Finding the right band gap among crystals that contain germanium

The task: among 13 crystals that contain germanium, find one whose band gap is 4.6 eV, within 0.2 eV. We run HSE06@PBE in GPAW 26.7.0 for one crystal at a time. Before these calculations, the structures had been relaxed with r2SCAN.

Each candidate comes with a known mean atomic mass, listed here:

| candidate | structure | mean atomic mass (u) |
|---|---|---|
| SiGe | C2/m | 50 |
| ZrSi2GeO8 | Imm2 | 29 |
| GeSnTe2 | Cm | 112 |
| Cs3AgGe4 | Pmmn | 100 |
| Ge3SnO8 | C2 | 39 |
| MgCdGe2O4 | Pm | 43 |
| GeSn5N8 | F-43m | 56 |
| HfGeSn2O8 | Cmm2 | 51 |
| Na2SrGeS4 | I-42m | 42 |
| Si8Ge7C | C2 | 47 |
| SiGe2Sn3N8 | Pm | 46 |
| SiGeAs2O | P2_1 | 53 |
| SiGe | I2_12_12_1 | 50 |

To choose, we use what earlier results show for crystals that contain germanium. Those with a higher mean atomic mass mostly have a smaller band gap.

We start with Si8Ge7C. The result is 0.9 eV. That is too low. So next we pick a crystal with a lower mean atomic mass: ZrSi2GeO8, at 29 u. It gives 4.7 eV. It meets the target within the tolerance. We have found our crystal.